Matching a given elastic constant C44 among elemental crystals

Among 15 elemental crystals, the one with an elastic constant C44 of 77.3 GPa, within 9.0 GPa, is sought. Candidates are calculated one after another with AM05, using VASP.

The table below lists the volume per atom of each candidate as obtained in earlier calculations.

| candidate | volume per atom (Å³) |
|---|---|
| Ru (fcc) | 13.3 |
| Bi (Pm-3m) | 33.6 |
| Sn (fcc) | 26.4 |
| Pd (fcc) | 14.5 |
| Sb (Pm-3m) | 28.7 |
| Ca (fcc) | 41.3 |
| Si (diamond) | 20.1 |
| Rh (fcc) | 13.4 |
| Hf (P6/mmm) | 21.3 |
| Al (fcc) | 16.1 |
| Au (fcc) | 16.9 |
| Ga (fcc) | 17.6 |
| Rb (bcc) | 91.2 |
| K (fcc) | 74.2 |
| Ti (P6/mmm) | 16.4 |

Previous results for elemental crystals show volume per atom and elastic constant C44 varying in opposite directions in most cases, those with a larger volume per atom having a lower elastic constant C44. This was used to direct the search. Starting with Rb, the calculated value is 2.1 GPa. Since the result is too low, K is chosen next for its smaller volume per atom of 74.2 Å³. Its calculated value is 2.7 GPa. To raise the result, a candidate with a smaller volume per atom is selected: Ca (41.3 Å³), giving 14.7 GPa. The value falls short of the target. The next candidate therefore has a smaller volume per atom: Hf, at 21.3 Å³, which gives 52.7 GPa. The result lies below the target, so Pd, whose volume per atom is smaller at 14.5 Å³, is calculated next. It yields 76.7 GPa. As the result lies within the tolerance, the search ended with this crystal.